The question here is which of 13 crystals that contain boron has a basal-plane product of resistivity and mean free path of 21.052 ×10⁻¹⁶ Ω m², within 0.600 ×10⁻¹⁶ Ω m². We calculate the basal-plane product of resistivity and mean free path one candidate at a time, with PBE in VASP.

For reference, the candidates and their volumes per atom from earlier calculations are:

| candidate | structure | volume per atom (Å³) |
|---|---|---|
| ZrHfB2 | P4/mmm | 14.429 |
| TaB2 | P6/mmm | 9.236 |
| AlB2 | P6/mmm | 8.586 |
| YB2 | P6/mmm | 12.084 |
| Sc2Si2B | I4/mmm | 18.326 |
| LaRh2B2C | I4/mmm | 13.078 |
| MoB2 | P6/mmm | 8.822 |
| VB2 | P6/mmm | 7.849 |
| LaCo2B2 | I4/mmm | 13.264 |
| YNi2B2C | I4/mmm | 10.894 |
| LuNi2B2C | I4/mmm | 10.619 |
| TiNbB2 | P4/mmm | 11.946 |
| LaPt2B2C | I4/mmm | 13.623 |

In earlier results for crystals that contain boron, the basal-plane product of resistivity and mean free path was mostly larger where the volume per atom was larger. We use that to pick the next candidate.

To begin, we calculate MoB2 and obtain 5.561 ×10⁻¹⁶ Ω m². Since we fell short, the next choice is Sc2Si2B, with a larger volume per atom of 18.326 Å³. Its result is 22.629 ×10⁻¹⁶ Ω m². Too high, so we pick a candidate with a smaller volume per atom. ZrHfB2 has 14.429 Å³ and gives 7.195 ×10⁻¹⁶ Ω m². This is where the search stops. Judging by the results and the guiding rule, a matching crystal would have a volume per atom somewhere between 14.429 Å³ and 18.326 Å³. Among the candidates not yet tried, none lies there. The closest result so far is 22.629 ×10⁻¹⁶ Ω m², for Sc2Si2B.